The task is to find the pressure that gives Li2O (antifluorite) a mean nearest-neighbour distance of 1.9803 Å, to within 0.0010 Å. The mean nearest-neighbour distance is calculated with rigid-ion Morse in LAMMPS. The available runs are limited to 0, 1.5, 3, 4.5 and 6 GPa.

The first run, at 0 GPa, gives 2.0020 Å.

The value so far is too high. It is known that pressure usually brings the atoms closer together. The next setting is therefore 1.5 GPa, on the side this points to. It gives 1.9943 Å.

A straight line through the last two runs reaches the target at about 4.2 GPa. The nearest available setting is 4.5 GPa, and it gives 1.9804 Å.

This lies within the tolerance. The search ends here.